At which pressure does the density of ZrGeO4 (Cmmm) come to 5.741 g/cm³, within 0.008 g/cm³? This was answered with PBEsol calculations in Quantum ESPRESSO 7.5. Runs were possible only at 0, 1.5, 3, 4.5 and 6 GPa.

Run 1 was made at 6 GPa and gave 5.815 g/cm³. It is known that pressure raises the density. Because the current value was too high, 4.5 GPa was chosen next. It gave 5.779 g/cm³.

A straight line through the two latest runs gave about 2.9 GPa for the target, so the next run was at 3 GPa, the closest available. It gave 5.742 g/cm³. That met the target of 5.741 g/cm³ within the tolerance, which closed the search.